### Finding the strain along [0001] under uniaxial stress that gives Co6NiPt (P-6m2) a desired transverse strain

For Co6NiPt (P-6m2), the strain along [0001] under uniaxial stress is sought at which its transverse strain comes to 0.357 %, within 0.030 %, by means of SevenNet-l3i5 calculations performed with SevenNet. Calculations are available only at -1.6, -0.8, +0.8 and +1.6 %, so the answer can be given only in terms of these settings.

The first run, at −0.8 %, gives 0.174 %.

The value obtained so far is too low, and since a crystal that is stretched in one direction usually shrinks across it, the next run was placed at −1.6 %, which gave 0.366 %.

No further calculation is required, as this result already lies within the tolerance.